For MgCu2 (cubic Laves), we search for the pressure that gives a melting point of 1400.01 K within 20.00 K. The runs use PBEsol in VASP 6.6.1. A machine-learned potential gave a first melting point, which was then corrected to PBEsol. Calculations are available only at 0, 5, 10 and 20 GPa.

Run one uses 0 GPa and gives 1175.35 K. The search began at an end of the available settings. That result falls short of the target. The next candidate is 5 GPa, on the only side left. It yields 1303.39 K. The last two runs suggest, by a straight line, about 8.8 GPa. The closest setting we can use is 10 GPa. It yields 1390.54 K. This value is close enough to 1400.01 K. The search is complete after three runs.